My goal was to find, among 11 crystals that contain aluminium, one whose effective electron mass comes to 0.626 mₑ within 0.020 mₑ. I ran PBEsol calculations in VASP for one candidate at a time. Earlier calculations give the band gap for each candidate, as follows:

```
candidate	structure	band gap (eV)
ScAlInN3	C2/c	1.90
AlInCu2O4	R-3m	0.68
Al6Sb3As2P	Pmm2	0.38
AlGaIn4As2P4	C222	0.64
Al8AsP7	P3m1	1.70
Sc2AlGa3N6	P2/m	0.57
YScAl2O6	P4/mmm	1.79
YScAl2O6	R32	4.06
LaAlSi2O7	C2	4.66
ScAl2Ag3O6	C2/m	1.68
YAlGa2N4	P3m1	1.88
```

I chose with one rule in mind: for crystals that contain aluminium, earlier results show the band gap and the effective electron mass mostly rise together, so a larger band gap points to a larger effective electron mass.

First up was YAlGa2N4, at 0.221 mₑ. That was too low. I tried ScAlInN3 next, with a band gap of 1.90 eV, which is larger, and found 0.619 mₑ. So this one fits, and I did not need to look further.